Hunting through crystals that contain bromine for a target band gap

My aim was a crystal with a band gap of 4.073 eV, within 0.200 eV, chosen from 14 crystals that contain bromine. I calculated each candidate's band gap in turn with PBE in Elk. The structures themselves come from an earlier relaxation with PBEsol.

The mean atomic mass is already known for all candidates, as listed here:

| candidate | mean atomic mass (u) |
|---|---|
| CsBrF (I4/mmm) | 77 |
| BaSrBrN (R3m) | 80 |
| CsCdI2Br (Pmmm) | 116 |
| Sr2BrN (R-3m) | 67 |
| Cd2AsBr (P3m1) | 95 |
| Cs2SnBr6 (Fm-3m) | 96 |
| Tl3IBr2 (P-6m2) | 150 |
| In3IBr2 (P-6m2) | 105 |
| KTlBr2 (P-3m1) | 101 |
| CsScBr2Cl (P4/mmm) | 75 |
| NaBr (rock salt) | 51 |
| CsK3Br4 (Pm-3m) | 71 |
| NaMgHBr2 (Pmmm) | 42 |
| CsRbZrI3Br3 (C2) | 103 |

To pick the next candidate, I leaned on a pattern seen in earlier results for crystals that contain bromine: where the mean atomic mass is higher, the band gap is mostly smaller.

I began with CsBrF and got 2.646 eV.

Since the value is too low, I chose NaBr, with a mean atomic mass of 51 u, which is lower. The result is 4.234 eV.

With this, the search is over: this crystal is the one I was after.